### Tuning the mean nearest-neighbour distance of InAgSe2 (I-42d) by thickness of a film with (110) faces

At which thickness of a film with (110) faces does the mean nearest-neighbour distance of InAgSe2 (I-42d) come to 2.560 Å, to within 0.001 Å? Calculations with PET-MAD-S 1.6+D3(BJ) in UPET are used to find out. Permitted settings for the runs: 6.6, 8.8, 10.9 and 13.1 Å.

A first calculation at 13.1 Å yields 2.575 Å.

Because the first run was made at an end setting and gave a value above the target, the search can continue on one side only. The next run uses 8.8 Å and gives 2.560 Å.

The result is within the tolerance, so no further runs are needed. Total: two runs.